Which of 11 films with (110) faces has an ionisation energy of 7.693 eV, within 0.200 eV? We calculate the ionisation energy for one candidate at a time, using PBE in Quantum ESPRESSO 7.5.

We already have the mean nearest-neighbour distance for each candidate from earlier calculations. Here they are.

```
candidate      crystal structure    film  mean nearest-neighbour distance (Å)
Ca4ZnO5(110)                I4/m  15.9 Å                               2.2379
Ba3ZnP2S(110)             P4/mmm   9.9 Å                               2.7239
NbCrO4(110)               I4_1md   9.4 Å                               1.9002
SnSiO4(110)             I4_1/amd   9.3 Å                               1.7354
CdO(110)             zinc blende  10.9 Å                               2.1784
MgO(110)               rock salt  13.5 Å                               2.0765
CsTlICl(110)                P4mm   7.0 Å                               3.1490
TaAlO4(110)               I4_1md   4.6 Å                               1.8489
InCuSe2(110)               I-42d   4.2 Å                               2.4586
HfSiO4(110)                F-43m   5.8 Å                               1.6925
In2Si2O7(110)               C2/m  10.5 Å                               1.7344
```

For films with (110) faces, earlier results show that the mean nearest-neighbour distance and the ionisation energy mostly move in opposite ways. So a larger mean nearest-neighbour distance points to a lower ionisation energy. I chose candidates with this in mind. First we calculate Ca4ZnO5(110). It gives 3.607 eV. The result is below the target. The next candidate should have a smaller mean nearest-neighbour distance. We choose HfSiO4(110), at 1.6925 Å. It gives 7.691 eV. This is within the tolerance. So this crystal is the one, found after two runs.